We looked for the biaxial strain in the (100) plane that brings the in-plane stress of NiPd2PtSi2 (P-4m2) to 1.7 GPa, with a tolerance of 0.4 GPa, using PBEsol in Quantum ESPRESSO. The calculations could be done at -1.5, -0.75, +0.75 and +1.5 % only.

We started at −1.5 % and got −4.5 GPa.

Our current value is too low. From physics we expect that more stretching needs more tensile stress. Following that, we chose +0.75 %, and it gave 1.6 GPa.

That lies within the tolerance of the target, so no more runs are needed.